# Tuning the mean nearest-neighbour distance of MgSiAs2 (I-42d) by pressure

The pressure is sought at which the mean nearest-neighbour distance of MgSiAs2 (I-42d) comes to 2.423 Å, within 0.001 Å. The mean nearest-neighbour distance is calculated with r2SCAN in the unnamed plane-wave code. Only the settings 0, 0.5, 1 and 2 GPa are available for calculation.

First run, at 2 GPa: 2.402 Å. The value is too low. Given that pressure usually brings the atoms closer together, the appropriate next setting is 1 GPa. The run with 1 GPa gives 2.413 Å. The linear estimate is about 0.09 GPa, and the nearest setting available is 0 GPa. It gives 2.424 Å. The result lies within the tolerance around the target 2.423 Å. The search stops after three runs.